Which strain along [0001] under uniaxial stress brings the minimum direct gap of YCl3 (P6_3/m) to 3.88 eV, within 0.01 eV? The answer is sought with PBEsol in VASP. Calculations are available only at the following settings: -2.4, -1.6, -0.8 and 0 %.

A first calculation at 0 % yields 3.99 eV. Starting at an extreme setting gave a value above the target. The remaining candidates therefore all lie on one side, and -0.8 % is tried next. The result is 3.93 eV.

A straight line through the last two runs reaches the target at about -1.47 %. The nearest available setting is -1.6 %, which gives 3.88 eV. This lies within the tolerance of the target, so the search ends after three runs.